# The band gap across crystals that contain yttrium and how to locate a target value

We have 11 crystals that contain yttrium and want one with a band gap of 4.874 eV, give or take 0.100 eV. The band gap is calculated with PBEsol, using VASP, for one crystal at a time.

For each candidate, the formation energy is known from previous calculations. We list these values first.

| candidate | formation energy (eV/atom) |
|---|---|
| YAu3 (Cu3Au type) | -0.54 |
| YCdPt2P (P4/nmm) | -0.64 |
| YNi3 (Cu3Au type) | -0.22 |
| YAlO3 (P6_3/mmc) | -3.36 |
| Y2Ga5N7 (R-3m) | -0.56 |
| YOF (R-3m) | -3.98 |
| Cs2Y2Hg2Se3S3 (Cm) | -1.30 |
| Y2GaBSb4 (Pm) | -0.30 |
| YMgNO (P4/mmm) | -2.20 |
| LiYAuP2 (Pmmm) | -0.81 |
| Y2Al3InN6 (C2/m) | -1.12 |

The search is guided by a trend seen in earlier results for crystals that contain yttrium, where a higher formation energy mostly goes with a smaller band gap.

The search starts at YAu3, and the band gap we obtain is 0.000 eV. We fell short, so next comes YOF, whose formation energy of -3.98 eV/atom is lower. Its result is 4.944 eV. With 4.944 eV, YOF is within range of 4.874 eV. The search took two runs.